### Determination of the biaxial strain in the (001) plane at which SiO2 (rutile) attains a given shear modulus

At what biaxial strain in the (001) plane does the shear modulus of SiO2 (rutile) come to 234 GPa? A result within 1 GPa is accepted, and each run is made with PBEsol in Quantum ESPRESSO 7.5. Calculations can be carried out at the following settings only: -3, -2, -1 and 0 %.

A starting value of 214 GPa is obtained at 0 %.

At the first setting, which lies at one end of those available, the value is too low. It follows that the next candidate is -2 %. This run gives 228 GPa.

If the last two points are joined by a straight line, the target is met at roughly -2.9 %. At -3 %, the nearest setting that can be used, the result is 234 GPa.

Since this lies within the tolerance, no further run is needed.

A summary of all runs is given in the following table, arranged in the order in which they were made.

| strain (%) | shear modulus (GPa) |
|---|---|
| 0 | 214 |
| -2 | 228 |
| -3 | 234 |